### Finding the strain along [0001] under uniaxial stress that gives AlGaIn2O6 (P-6m2) a chosen mean nearest-neighbour distance

We seek the strain along [0001] under uniaxial stress at which AlGaIn2O6 (P-6m2) has a mean nearest-neighbour distance of 1.971 Å, within 0.001 Å. The calculations use MACE-MPA-0+D3(BJ) in MACE. The search is limited to the settings -1.6, -0.8, 0, +0.8 and +1.6 %.

A run at +0.8 % comes first. It returns 1.975 Å.

The value so far is too high. We know that stretching a crystal usually moves its atoms apart. The next setting is therefore 0 %. It gives 1.971 Å.

This is within the tolerance. The search ends.